# Finding the pressure that gives Sr2Tl2PN (Pmmm) its target mean nearest-neighbour distance

The question for Sr2Tl2PN (Pmmm) is at which pressure its mean nearest-neighbour distance reaches 2.621 Å, within 0.002 Å. We answer it with PBE calculations in SIESTA. Keep in mind that the calculations can only be done at 0, 0.5, 1 and 2 GPa.

First up is 2 GPa, giving 2.600 Å. So far the result is too low. We know that pressure usually brings the atoms closer together, so that points to 0.5 GPa as the next setting. It gives 2.630 Å. From the last two runs, a linear estimate lands at about 0.95 GPa. The closest setting we can use is 1 GPa. Result: 2.620 Å. Good enough: it is inside the tolerance band around 2.621 Å, so no further runs are needed.